**Looking for the thickness of a film with (001) faces that gives WSi2 (I4/mmm) the wanted mean nearest-neighbour distance**

We want the mean nearest-neighbour distance of WSi2 (I4/mmm) at 2.5635 Å, within 0.0020 Å, and need the thickness of a film with (001) faces that gets us there. Method: PBE, program: VASP. The available settings are limited to 3.9, 7.9, 11.8 and 15.7 Å, and the answer must be sought among these.

At 3.9 Å the first run comes out at 2.5335 Å. First run was at the edge of the available settings, and the value fell short. That leaves only settings on one side to try. Running 7.9 Å next: 2.5645 Å. That matches 2.5635 Å within the tolerance. Search finished.